Finding the biaxial strain in the (110) plane that gives BAs (zinc blende) a desired density

This section seeks the biaxial strain in the (110) plane at which BAs (zinc blende) attains a density of 5.166 g/cm³, to within 0.010 g/cm³, using LDA as implemented in GPAW. Calculations are available only at -1, 0, +1 and +2 %, so the answer can be given only in terms of these settings.

Starting at -1 %, the first run returns 5.441 g/cm³. The value obtained so far is too high, and since stretching a crystal usually lowers its density, the next run was placed at 0 %, which gave 5.351 g/cm³. The last two runs, joined by a straight line, suggest that the target lies at about +2.1 %. The next run therefore uses +2 %, the nearest setting available, and gives 5.171 g/cm³. Since this agrees with the target of 5.166 g/cm³ within the tolerance, no further runs are needed.